Which strain along [010] under uniaxial stress gives Pb2TeSeO6 (Pm) a volume per atom of 16.114 Å³, within 0.010 Å³? Runs with PBEsol in VASP settle it. The available settings are -3, -2, -1 and 0 %, and no others can be run.

First run: 0 %, result 16.194 Å³.

The current value is too high. It is known that stretching a crystal usually gives it more volume. This points to -1 %, and the run there gives 16.120 Å³. That result is close enough to 16.114 Å³. The search stops after two runs.